## Screening crystals of space group P3m1 that contain tellurium by band gap

One of 9 crystals of space group P3m1 that contain tellurium is to be found whose band gap is 1.12 eV, to within 0.07 eV. MS2 calculations in VASP treat one candidate at a time. All calculations use structures relaxed earlier with PBEsol. For all candidates, the mean atomic mass is already available:

| candidate | mean atomic mass (u) |
|---|---|
| CdHgTeS | 118.16 |
| Hg6TeSeS4 | 128.20 |
| MgZn2CdTe4 | 97.23 |
| CdHgTeSe | 129.89 |
| MnHgTeSe | 115.52 |
| Zn3HgTe3S | 101.45 |
| MgZnTe2 | 86.22 |
| Mg6TeSeS4 | 40.05 |
| MgHgTeSe | 107.87 |

In earlier results for crystals of space group P3m1 that contain tellurium, mean atomic masses and band gaps mostly move in opposite directions. A higher mean atomic mass thus suggests a smaller band gap.

The first candidate is CdHgTeSe. Its band gap comes out as 0.00 eV.

Too low, so next a crystal with a lower mean atomic mass: MgZn2CdTe4, at 97.23 u. It gives 1.24 eV.

By a straight line through the last two points, the target lies near a mean atomic mass of 100.39 u. Zn3HgTe3S, with 101.45 u, comes closest and gives 0.00 eV.

After three runs, the search ends without a match. The results so far and the rule that guided the search put the wanted mean atomic mass between 97.23 u and 101.45 u, but no untried candidate falls in that range. The closest result was that of MgZn2CdTe4, at 1.24 eV.